**Target volume per atom among crystals of four elements**

To identify which of 13 crystals of four elements has a volume per atom of 11.9 Å³, within 0.9 Å³, candidates are calculated singly with MACE-MPA-0 in MACE 0.3.16. For every candidate, the mean atomic mass is known in advance, as listed here.

| candidate | structure | mean atomic mass (u) |
|---|---|---|
| MgZnSn2Sb4 | I-4 | 102 |
| Al6GaBiAs6 | R3m | 64 |
| Li2SnPbO4 | P-6m2 | 50 |
| HfNb3C2N2 | P-6m2 | 64 |
| Cs2Mg3SeN2 | P6/mmm | 56 |
| MgTi2GeO6 | R3 | 29 |
| La4BiSbO4 | P4/mmm | 95 |
| Al4CdCuO8 | F-43m | 29 |
| Hf2Ti2AlN5 | Imm2 | 55 |
| Li4ZnGeO4 | C2/m | 23 |
| Zr2Ge2SeO | P4mm | 70 |
| MgZnHg2Te4 | Pmm2 | 125 |
| SrTi2SnS6 | P4/mmm | 49 |

Among crystals of four elements, those with a higher mean atomic mass have mostly had a larger volume per atom in earlier results, and the search uses this as a guide.

The calculation for La4BiSbO4, chosen first, gives a volume per atom of 23.2 Å³. The value lies above the target, so Cs2Mg3SeN2, whose mean atomic mass is lower at 56 u, is calculated next. It gives 34.1 Å³. The result for Cs2Mg3SeN2 moved away from the target, contrary to the working rule, so the mean atomic mass does not determine the outcome alone. The search continues. Since the value exceeds the target, a crystal with a lower mean atomic mass is chosen next. This is Li4ZnGeO4, at 23 u, which gives 10.8 Å³. The value lies below the target, so MgTi2GeO6, whose mean atomic mass is higher at 29 u, is calculated next. It gives 11.4 Å³. This lies inside the tolerance, which identifies this crystal as the one sought.